**Search among crystals with the wurtzite structure for a target band gap**

From 8 crystals with the wurtzite structure, a crystal with a band gap of 2.27 eV, within 0.10 eV, is to be found. Candidates are calculated singly with PBE in FLEUR. All structures had been relaxed with LDA before the values were calculated.

Known values of the mean atomic mass for all candidates are as follows.

| candidate | mean atomic mass (u) |
|---|---|
| GeSn | 95.7 |
| ZnS | 48.7 |
| ZnTe | 96.5 |
| HgTe | 164.1 |
| SnC | 65.4 |
| MgTe | 76.0 |
| CdSe | 95.7 |
| CdTe | 120.0 |

The choice is guided by a trend seen in earlier results for crystals with the wurtzite structure: as the mean atomic mass rises, the band gap mostly falls.

The first candidate is CdTe, with a band gap of 0.89 eV. Since the value is too low, SnC is calculated next for its lower mean atomic mass of 65.4 u. The result is 1.11 eV. The result is too low. ZnS, whose mean atomic mass is lower at 48.7 u, follows and gives 2.42 eV. The search was ended without a match. From the results obtained and the rule applied in the search, the wanted crystal is expected to have a mean atomic mass between 48.7 u and 65.4 u, but none of the untried candidates falls in this range. The closest value was found for ZnS, at 2.42 eV.